## Selection by electron affinity within a set of films that contain sulfur

Among 8 films that contain sulfur, the crystal with an electron affinity of 3.56 eV, within 0.06 eV, was searched for by calculating candidates individually with rev-vdW-DF2 in CP2K.

For reference, the previously calculated mean nearest-neighbour distance of each candidate is given in the table.

<table>
<tr><th>candidate</th><th>crystal structure</th><th>film</th><th>mean nearest-neighbour distance (Å)</th></tr>
<tr><td>CdZnS2(11-20)</td><td>P3m1</td><td>5.9 Å</td><td>2.36</td></tr>
<tr><td>CdHgS2(11-20)</td><td>P3m1</td><td>4.1 Å</td><td>2.49</td></tr>
<tr><td>PbS(001)</td><td>–</td><td>12 Å, Pb at the surface</td><td>2.80</td></tr>
<tr><td>SrAlGaS4(100)</td><td>P4/nbm</td><td>11.0 Å</td><td>2.39</td></tr>
<tr><td>Al2CS(11-20)</td><td>R-3m</td><td>9.6 Å</td><td>2.12</td></tr>
<tr><td>CdPbS2(001)</td><td>–</td><td>12 Å, Cd at the surface</td><td>2.71</td></tr>
<tr><td>Ru2Te3S(010)</td><td>–</td><td>13 Å, S at the surface</td><td>2.55</td></tr>
<tr><td>Pb2SeS(11-20)</td><td>R-3m</td><td>4.3 Å</td><td>2.78</td></tr>
</table>

In previous work on films that contain sulfur, crystals with a larger mean nearest-neighbour distance were found for the most part to have a smaller electron affinity. This observation informed the order in which candidates were examined. CdPbS2(001) was calculated first, with an electron affinity of 4.77 eV. To lower the value, a candidate with a larger mean nearest-neighbour distance was selected. PbS(001), with 2.80 Å, gave 3.06 eV. Joining the last two results by a straight line gives a mean nearest-neighbour distance of approximately 2.77 Å for the target. The candidate nearest to this, Pb2SeS(11-20) (2.78 Å), returned 3.21 eV. The search was therefore concluded without a match. The results, taken together with the guiding rule, place the mean nearest-neighbour distance of the sought crystal between 2.71 Å and 2.78 Å, whereas no remaining candidate lies in that interval. Of the crystals examined, Pb2SeS(11-20) came nearest, with 3.21 eV.